Which of 15 crystals that contain sulfur reaches a formation energy of -0.3558 eV/atom, to within 0.0600 eV/atom? Candidates are calculated in turn with PET-OMat-S+D3(BJ) in UPET 0.3.1. The table below lists the volume per atom of every candidate, taken from earlier calculations.

| candidate | volume per atom (Å³) |
|---|---|
| Bi2Se2S (P2/m) | 27.46 |
| ZrPt2S6 (P-31m) | 20.40 |
| Mo4Te3SeS4 (Pm) | 20.65 |
| Hg4Se3S (Pm) | 26.01 |
| Hf3SeS5 (Cm) | 22.08 |
| ZnCd3SeS3 (R3m) | 24.46 |
| Cd3HgTe3S (R3m) | 32.11 |
| VReMo2S8 (Imm2) | 17.18 |
| Zn6Te2Se3S (P3m1) | 23.94 |
| ZrHfS4 (P2/m) | 21.66 |
| Hf3Se2S4 (C2/m) | 22.55 |
| Ga3InSe3S (P3m1) | 24.77 |
| Sb4Te3S3 (Cm) | 27.74 |
| Zn3BeSeS3 (R3m) | 18.69 |
| TiSn2Se3S3 (P3m1) | 22.75 |

Within crystals that contain sulfur, those with a larger volume per atom have mostly shown a higher formation energy in earlier results, and the selection follows this rule.

1. The first candidate is ZnCd3SeS3, with a formation energy of -0.6791 eV/atom.
2. The next candidate, Bi2Se2S, has a larger volume per atom of 27.46 Å³, chosen because the last result was too low. Its result is -0.4077 eV/atom.

This crystal is the one sought, which ends the search after two runs.